The task is to find the strain along [0001] under uniaxial stress at which Mg2ZnO3 (P-3m1) has a minimum optical phonon frequency of 143.60 cm⁻¹, to within 0.80 cm⁻¹. I use RPBE+D4 in the unnamed code for the runs. The available settings are -3.6, -2.4, -1.2 and 0 %. I cannot run the calculation at any other value.

The run at 0 % comes first and gives 133.30 cm⁻¹. Because the first run, at the end of the range, gave a value that was too low, I could only move in one direction. I chose -1.2 % and obtained 138.78 cm⁻¹. A straight line through the last two runs reaches the target at about -2.3 %. The nearest available setting is -2.4 %, which gives 144.12 cm⁻¹. That is within the tolerance, so the search stops here.